For GaAgO2 (R-3m), the mean nearest-neighbour distance is to reach 2.031 Å, within 0.001 Å. The biaxial strain in the (0001) plane needed for this is found with TPSSh calculations in VASP 6.6.1. Runs are available only at 0, +0.75, +1.5 and +2.25 %.

A first run is made at 0 %. The result is 2.025 Å.

The result so far is too low. Since stretching a crystal usually moves its atoms apart, the next setting is +0.75 %. It gives 2.031 Å.

At +0.75 %, the value is 2.031 Å. This meets the target.